This section describes how I searched for the strain along [010] under uniaxial stress at which the volume per atom of Mo4Te2Se5S (Pm) equals 19.27 Å³ within 0.01 Å³, with calculations at the PET-OMAD-S+D3(BJ) level in UPET. Only -2.25, -1.5, -0.75 and 0 % can be used as settings.

The first run, at 0 %, gives 19.35 Å³.

At this point the result was too high. It is known that stretching a crystal usually gives it more volume, so the next run used -1.5 % and gave 19.20 Å³.

Drawing a straight line through the two most recent results puts the target at roughly -0.80 %. The nearest setting I can use is -0.75 %. It gives 19.27 Å³.

That is close enough to the target of 19.27 Å³, and no further runs were needed.

The following table gives the complete sequence of runs described above.

| strain (%) | volume per atom (Å³) |
|---|---|
| 0 | 19.35 |
| -1.5 | 19.20 |
| -0.75 | 19.27 |